This section describes a search for the biaxial strain in the (001) plane that brings the minimum direct gap of AlB7N8 (Cm) to 3.937 eV, within a tolerance of 0.010 eV. All runs used PBE in VASP 6.6.1. Runs could be performed only at 0, +1, +2 and +3 %.

A first run at 0 % gives 3.811 eV.

Because the first run was made at an extreme setting and its value came out too low, the search can move in one direction only. With +2 %, the result is 4.029 eV.

A straight line through the last two runs reaches the target at about +1.2 %. The nearest available setting is +1 %, which gives 3.934 eV.

The result falls within the tolerance, which completes the search after three runs.